Crystals that contain zirconium: a search by minimum direct gap

Which of 11 crystals that contain zirconium has a minimum direct gap of 0.52 eV, within 0.10 eV? The minimum direct gap is calculated for one candidate at a time, with AM05 in Elk. The geometries used here were relaxed with another method, PBE.

The mean atomic mass of each candidate is already known:

| candidate | mean atomic mass (u) |
|---|---|
| Zr2NiPtSn2 (R3m) | 112.3 |
| PbZrO3 (cubic perovskite) | 69.3 |
| ZrS2 (P4_2/nmc) | 51.8 |
| SrZrO3 (cubic perovskite) | 45.4 |
| ZrPbSeO2 (P4mm) | 81.9 |
| ZrSiO4 (F-43m) | 30.6 |
| ZrO2 (P4_2/nmc) | 41.1 |
| ZrO2 (fluorite) | 41.1 |
| ZrGeO4 (P-4m2) | 38.0 |
| ZrSe2 (P4_2/nmc) | 83.1 |
| ZrHfO4 (P-4m2) | 55.6 |

The rule for crystals that contain zirconium is simple. A higher mean atomic mass mostly comes with a smaller minimum direct gap. So mean atomic mass guides the search.

ZrO2 (fluorite) is calculated first. Its minimum direct gap is 3.69 eV. The result is above the target. We pick a crystal with a higher mean atomic mass. This is ZrSe2, at 83.1 u. It gives 0.49 eV. This is the crystal we were looking for.